Using GPAW with PBEsol, we calculate the density of 11 crystals of three elements, one at a time, until one reaches 7.2 g/cm³ within 0.1 g/cm³. Each candidate's mean atomic mass is already available, as shown below.

```
candidate,mean atomic mass (u)
GaAuSn (I4mm),128
Sn2SeS (C2/m),87
Ge6TeSe5 (Cm),80
ScNbGa4 (F222),69
CoSnO3 (R-3),45
ZnCrTe2 (R-3m),93
TaAl6W (P4/mmm),66
TiMoTe4 (P4/mmm),109
ZnIn2S4 (I-42m),60
MgScGa (half-Heusler),46
AlInSe2 (Pmn2_1),75
```

We are guided by a trend from earlier results for crystals of three elements: a higher mean atomic mass mostly comes with a higher density.

We start with ZnIn2S4, which gives 4.3 g/cm³.

Since the value falls short, we try TiMoTe4, whose mean atomic mass is higher at 109 u. It gives 7.3 g/cm³.

That matches the target of 7.2 g/cm³, so this is the crystal sought.